Matching a target band gap within crystals of space group P4/nmm

Which of 10 crystals of space group P4/nmm has a band gap of 7.13 eV, within 0.20 eV? You calculate the band gap for one candidate at a time with GLLB-SC in GPAW 26.7.0. The structures come from an earlier relaxation with PBEsol, not with the method used here. For each candidate you already know the mean atomic mass, as listed here.

| candidate | mean atomic mass (u) |
|---|---|
| PbBrF | 102 |
| BaICl | 100 |
| Pb2SeS | 131 |
| SrCdF4 | 46 |
| RbLiS | 41 |
| BaClF | 64 |
| BaBrF | 79 |
| PbIF | 118 |
| PbClF | 87 |
| SrIF | 78 |

The choice follows a trend from earlier results for crystals of space group P4/nmm. Where the mean atomic mass is higher, the band gap is mostly smaller.

1. For BaClF, the first candidate, you obtain 9.39 eV.
2. Too high, so you choose BaICl, whose mean atomic mass is higher at 100 u. The calculation gives 6.18 eV.
3. The last two points suggest, on a straight line, a mean atomic mass of roughly 89 u. Among the remaining crystals PbClF is closest, at 87 u. Its result is 5.83 eV.
4. The rule of thumb fails for PbClF, whose result lies further from the target. Other factors besides the mean atomic mass matter, and the search continues. Since the value falls short of the target, SrIF comes next, with a lower mean atomic mass of 78 u. It gives 7.23 eV.

The value is close enough to 7.13 eV, so this crystal is the answer.